The task is to find, among 13 crystals that contain gallium, a crystal whose minimum direct gap is 0.89 eV within 0.10 eV. Calculations with HSEsol in the unnamed plane-wave code treat one candidate after another. Each crystal structure had been relaxed with PBEsol beforehand. Each candidate's mean atomic mass is already available, as listed here.

```
candidate    structure  mean atomic mass (u)
GaAlP2             R3m                  39.7
AlGa2In3Sb6         C2                 103.5
GaBP2             P3m1                  35.6
AlGa2SbAs2        Imm2                  73.0
GaTlTe2         I4/mcm                 132.3
LaGaO3            Imma                  51.3
Sc2GaN3          P-6m2                  33.6
Sc2GaN3         P4/mmm                  33.6
YSc2Ga2N5        I-4m2                  38.8
YGa2InN4          P3m1                  49.9
LaY2GaO6          P3m1                  48.2
GaInO3              Cm                  46.5
GaIn2N3           Imm2                  56.9
```

The choice of candidate follows a pattern seen earlier for crystals that contain gallium. Where the mean atomic mass is higher, the minimum direct gap is mostly smaller.

Starting with YSc2Ga2N5, we obtain a minimum direct gap of 2.95 eV.

Since the value exceeds the target, AlGa2SbAs2 follows, with a higher mean atomic mass of 73.0 u. It yields 1.17 eV.

To lower the result, we choose AlGa2In3Sb6, whose mean atomic mass of 103.5 u is higher. The calculation gives 0.59 eV.

No crystal meeting the condition was found in three runs. Taken together with the guiding rule, the results narrow the wanted mean atomic mass to the interval between 73.0 u and 103.5 u. The untried candidates all lie outside it, so the search ends. The closest value obtained was 1.17 eV, for AlGa2SbAs2.